This section determines the biaxial strain in the (0001) plane that brings the bulk modulus of SiC (P-6m2) to 98.25 GPa within 0.70 GPa. The calculations use rev-vdW-DF2 in Quantum ESPRESSO 7.5. The calculations cover only the settings -1.5, -1, -0.5 and 0 %.

The search opens with a run at 0 %. It yields 94.06 GPa.

An extreme setting starts the search, and its result falls short of the target. This leaves candidates on one side only. Among them, -1 % comes next and gives 103.14 GPa.

The last two runs, joined by a straight line, point to roughly -0.46 %. We choose -0.5 %, the nearest available setting, and find 98.40 GPa.

Here the result reaches the target of 98.25 GPa within the tolerance, and the search ends.